This search covers 13 crystals of three elements. The goal is a band gap of 4.02 eV, within 0.20 eV. Each candidate is calculated in turn with B3LYP in VASP. Geometries were taken from a PBEsol relaxation done beforehand.

The table below gives the known mean atomic mass of every candidate.

```
candidate     structure  mean atomic mass (u)
YNiSb      half-Heusler                  89.8
LiYS2              R-3m                  40.0
LuScO3             P3m1                  53.6
TaNbO5             I4mm                  50.6
RbTcO4           I4_1/a                  41.1
PdTeS            Pca2_1                  88.7
TiCoAs     half-Heusler                  60.6
Si3Pb3N8             R3                  58.4
ScGaO3              R-3                  32.5
HfGeO4             Pmmn                  52.5
Al2AsP            P-4m2                  40.0
TiGeO4             Pnc2                  30.7
LiInTe2            P3m1                  94.2
```

Among crystals of three elements, a higher mean atomic mass usually goes with a smaller band gap. The search uses this to pick the next candidate.

1. First, ScGaO3 is calculated. It gives 6.47 eV.
2. The value exceeds the target. The search moves to a higher mean atomic mass. Si3Pb3N8 has 58.4 u and gives 1.77 eV.
3. A linear estimate from the last two results points to a mean atomic mass near 46.0 u. The closest remaining candidate is TaNbO5 (50.6 u). Its result is 3.04 eV.
4. The linear estimate for the mean atomic mass is about 44.6 u. Of the remaining crystals, RbTcO4 is closest, at 41.1 u. The value is 5.24 eV.

Result: none found. The mean atomic mass sought lies between 41.1 u and 50.6 u, judging by the search rule and the data gathered. Every candidate inside that window has already been tried. The best result belongs to TaNbO5, at 3.04 eV.